**Which biaxial strain in the (0001) plane gives AlInFe2Co4 (R-3m) the wanted density**

The aim is to find the biaxial strain in the (0001) plane at which the density of AlInFe2Co4 (R-3m) comes to 8.446 g/cm³, within 0.030 g/cm³, using PBEsol calculations in the unnamed code. Calculations can be carried out only at the following settings: 0, +1.2, +2.4 and +3.6 %.

Starting at +1.2 %, the result is 8.365 g/cm³.

So far the result is too low, and stretching a crystal usually lowers its density. This points to 0 % as the next setting, which yields 8.498 g/cm³.

Between the neighbouring settings 0 % and +1.2 % lies the target of 8.446 g/cm³, but neither result is within the tolerance. The nearest result belongs to 0 %, at 8.498 g/cm³. Interpolating linearly between the two gives about +0.5 % as the point where the target would be reached.